Here we search 13 films that contain fluorine for an electron affinity of 1.56 eV. The tolerance is 0.10 eV. We calculate one candidate after the other with PBEsol in the unnamed plane-wave code.

First, the band gap of every candidate. Earlier calculations give these values:

```json
[
  {"candidate": "RbSrCO3F(11-20)", "crystal structure": "P-6m2", "film": "10.5 Å", "band gap (eV)": 3.754},
  {"candidate": "Ca6Pb4S5F10(11-20)", "crystal structure": "–", "film": "10 Å, Pb at the surface", "band gap (eV)": 2.256},
  {"candidate": "K2NaAlF6(110)", "crystal structure": "Fm-3m", "film": "8.6 Å", "band gap (eV)": 5.495},
  {"candidate": "HfNF(110)", "crystal structure": "half-Heusler", "film": "16.3 Å", "band gap (eV)": 3.203},
  {"candidate": "SrF2(110)", "crystal structure": "fluorite", "film": "6.1 Å", "band gap (eV)": 5.364},
  {"candidate": "Ca6Zn4S5F10(11-20)", "crystal structure": "–", "film": "10 Å, Zn at the surface", "band gap (eV)": 2.522},
  {"candidate": "La2SeNF(110)", "crystal structure": "C2/m", "film": "15.1 Å", "band gap (eV)": 2.082},
  {"candidate": "KF(001)", "crystal structure": "rock salt", "film": "10.6 Å", "band gap (eV)": 5.345},
  {"candidate": "BaMgF4(010)", "crystal structure": "Cmc2_1", "film": "21.9 Å", "band gap (eV)": 6.678},
  {"candidate": "Cs2PtBr4F2(110)", "crystal structure": "–", "film": "8 Å, F at the surface", "band gap (eV)": 1.657},
  {"candidate": "CdF2(110)", "crystal structure": "fluorite", "film": "9.5 Å", "band gap (eV)": 2.810},
  {"candidate": "Sr4Ca6S5F10(11-20)", "crystal structure": "–", "film": "10 Å, Sr at the surface", "band gap (eV)": 2.816},
  {"candidate": "KYF4(11-20)", "crystal structure": "R-3m", "film": "8.1 Å", "band gap (eV)": 6.521}
]
```

To choose, we use what earlier results show for films that contain fluorine. Those with a larger band gap mostly have a smaller electron affinity.

We start with KF(001). The result is 0.71 eV. This is too low, so we go to a crystal with a smaller band gap. That is RbSrCO3F(11-20), with 3.754 eV. Its result is 1.60 eV. It meets the target within the tolerance. We have found our crystal.